# Adjustment of the Poisson's ratio of InBN2 (P-4m2) through the biaxial strain in the (001) plane

Runs at different values of the biaxial strain in the (001) plane were performed with PBEsol in Quantum ESPRESSO in order to bring the Poisson's ratio of InBN2 (P-4m2) to 0.2812, within 0.0006. Only the settings -1, -0.5, 0, +0.5 and +1 % could be sampled in the runs.

At +1 %, a value of 0.2727 is obtained. A value that was too low was obtained at the extreme setting used first, so that only one side of the range was left to be searched. The calculation with +0.5 % gave 0.2754. The straight line through the two latest values crosses the target at roughly -0.57 %. Accordingly, -0.5 % is chosen as the nearest available setting, and 0.2815 is obtained. The result therefore agrees with the target of 0.2812 within the tolerance, so no further runs were made. In total, three runs were required.